## Search across crystals that contain aluminium for a given Young's modulus

Target: a Young's modulus of 148 GPa, within 4 GPa, among 13 crystals that contain aluminium. Candidates are calculated sequentially with PET-OMAD-S in UPET 0.3.1. The mean nearest-neighbour distance of each candidate is known from earlier calculations and is listed below.

| candidate | structure | mean nearest-neighbour distance (Å) |
|---|---|---|
| AlIn5Sb4As2 | Cm | 2.661 |
| Al3Sb2As | I-4m2 | 2.576 |
| AlGaPN | Cm | 2.053 |
| Sc2AlNi3 | P-3m1 | 2.580 |
| BaAl2C2 | P-3m1 | 2.278 |
| SrAlSiH | P3m1 | 2.115 |
| AlGa2AsPN | C222_1 | 2.113 |
| Al5As2P2N | R3m | 2.247 |
| AlGaIn2As4 | Cm | 2.502 |
| Al2GaIn2SbAs4 | Cm | 2.508 |
| Al2GaPN2 | P3m1 | 1.990 |
| Al6P5N | P31m | 2.173 |
| Al2Ga4As3P3 | C2 | 2.385 |

For crystals that contain aluminium, earlier calculations indicate that a lower Young's modulus mostly accompanies a larger mean nearest-neighbour distance. The candidates are ranked accordingly.

The first candidate is Al5As2P2N, with a calculated Young's modulus of 83 GPa.

As the value falls short of the target, a crystal with a smaller mean nearest-neighbour distance is chosen next. This is Al2GaPN2, at 1.990 Å, and the result is 167 GPa.

The last two results, joined by a straight line, indicate a mean nearest-neighbour distance of around 2.048 Å. The closest candidate still available is AlGaPN (2.053 Å). Its result is 151 GPa.

With this result inside the tolerance, the crystal sought has been found.